# Searching crystals of space group P6_3/mcm for a target elastic constant C44

This page follows a search among 10 crystals of space group P6_3/mcm for an elastic constant C44 of 20.84 GPa, within 3.00 GPa. Each candidate gets its own PET-OMAD-S calculation in UPET.

Previous calculations supply the mean nearest-neighbour distance for all candidates. We list them here.

| candidate | mean nearest-neighbour distance (Å) |
|---|---|
| Y5Bi3 | 3.11 |
| Ta5P6 | 2.49 |
| Hf3Nb2Al3 | 2.76 |
| Sr6GaAs5 | 2.83 |
| Ca5Bi3 | 3.18 |
| Ta5C6 | 2.19 |
| Zr3Nb2Al3 | 2.78 |
| Sr6GaP5 | 2.75 |
| Ti2Nb3Si3 | 2.58 |
| Hf3Ti2Si3 | 2.66 |

Earlier results for crystals of space group P6_3/mcm show that those with a larger mean nearest-neighbour distance mostly have a lower elastic constant C44. We use this to guide the choice.

Our first calculation, for Ti2Nb3Si3, yields 38.33 GPa. We need a lower result, so we take Hf3Ti2Si3, with a larger mean nearest-neighbour distance of 2.66 Å. The calculation gives 67.94 GPa. Contrary to the rule of thumb, the value for Hf3Ti2Si3 lies further off, so the mean nearest-neighbour distance is not the whole story. Since the value is too high, we try Y5Bi3, which has a larger mean nearest-neighbour distance (3.11 Å). It gives 29.55 GPa. Too high, so we pick Ca5Bi3, with a larger mean nearest-neighbour distance of 3.18 Å, and get 20.43 GPa. This crystal matches the target of 20.84 GPa, and the search ends.